## Co (fcc): mean nearest-neighbour distance as controlled by thickness of a film with (110) faces

The question addressed here is what thickness of a film with (110) faces gives Co (fcc) a mean nearest-neighbour distance of 2.3753 Å, to within 0.0030 Å. Each step is a calculation with CHGNet 0.3.0, carried out in the chgnet package. The available settings are limited to 5, 10, 15 and 20 Å.

Starting at 10 Å, the value obtained is 2.3957 Å.

Being too high, the first result leaves the direction open. A second run at 20 Å returns 2.4335 Å.

As the step went in the wrong direction, 5 Å is tried instead, with a result of 2.3751 Å.

This is within the tolerance of the target, so the search ends here.